# Selecting from crystals of space group Cc by volume per atom

Which of 11 crystals of space group Cc has a volume per atom of 21.52 Å³, within 0.70 Å³? The volume per atom is calculated with PET-OMat-S in UPET, one candidate at a time. Known for all candidates is the mean atomic mass, listed here:

```
candidate  mean atomic mass (u)
LiPSe2                    48.96
Ga2PbO4                   58.66
MnFeP2                    43.18
Si2GeN4                   26.40
Ga3P2N                    47.52
Mg2ScVO6                  24.05
Ga2InAsP2                 65.19
In2AuSb3                 131.98
CdAgAsS3                  65.23
AlGaS3                    38.58
HfAu2S3                  111.44
```

Earlier results for crystals of space group Cc show that those with a higher mean atomic mass mostly have a larger volume per atom, and this guides the choice.

In2AuSb3 comes first. Its volume per atom is 34.26 Å³. The result is too high. Next is CdAgAsS3, whose mean atomic mass is lower at 65.23 u, and it gives 23.63 Å³. A straight line through the last two results puts the target at a mean atomic mass of about 51.98 u. Of those left, LiPSe2 comes nearest (48.96 u), and it gives 21.97 Å³. This crystal is the one that was looked for, so the search ends here.